The task for SiGe3 (P-4m2) is to find the biaxial strain in the (001) plane that brings its mean nearest-neighbour distance to 2.394 Å, within 0.001 Å, using PET-MAD-S 1.6 calculations in UPET. Runs can be done at -3, -2, -1 and 0 % only.

At 0 %, the first calculation returns 2.420 Å. Result too high at this point. It is known that stretching a crystal usually moves its atoms apart. Following that, -1 % was tried and gave 2.412 Å. Drawing a straight line through the two latest results puts the target at about -3.2 %, so -3 % is used as the nearest available setting. Result: 2.395 Å. Close enough to 2.394 Å. Done after three runs.